Calculations with r2SCAN+rVV10 in VASP were run on one candidate at a time to find which of 8 films that contain iron had a net spin moment per atom of 2.7 μB, within 0.1 μB. Structural relaxation had been done earlier with PBE, and those structures were used as input.

Values of density of states near the Fermi level for each candidate, taken from earlier calculations, were as follows.

| candidate | crystal structure | film | DOS within 0.2 eV of the Fermi level (states/eV per atom) |
|---|---|---|---|
| FeCoB2(010) | Amm2 | 7.2 Å | 0.589 |
| MnFeNi4Si2(110) | – | 8 Å, Fe at the surface | 0.637 |
| Fe3Co2Ni(010) | Cmmm | 11.7 Å | 0.765 |
| Fe3Ni2(001) | C2/m | 16.5 Å | 0.801 |
| Fe4Co(001) | I4/mmm | 7.1 Å | 1.072 |
| Fe2As(100) | P4/nmm | 5.5 Å | 0.489 |
| Fe3Co(110) | Fm-3m | 8.0 Å | 0.602 |
| FeGe(001) | P2_13 | 9.3 Å | 0.643 |

For films that contain iron, earlier results indicated that net spin moment per atom mostly rose with density of states near the Fermi level, with a higher density of states near the Fermi level giving a larger net spin moment per atom. Candidates were chosen accordingly. The first candidate was Fe3Co(110), with a net spin moment per atom of 2.5 μB. The value was too low. The search moved to a higher density of states near the Fermi level with FeGe(001) (0.643 states/eV per atom), which gave 1.1 μB. The result for FeGe(001) did not follow the rule of thumb and moved away from the target. Density of states near the Fermi level was evidently not all that mattered, and further candidates were calculated. Being too low, the value called for a crystal with a higher density of states near the Fermi level. Fe3Ni2(001), at 0.801 states/eV per atom, was chosen and gave 2.0 μB. Since the last result fell short of the target, Fe4Co(001) was tried next, as its density of states near the Fermi level of 1.072 states/eV per atom was higher. It gave 2.7 μB. With a result within the tolerance around the target of 2.7 μB, this crystal was taken as the match after four runs.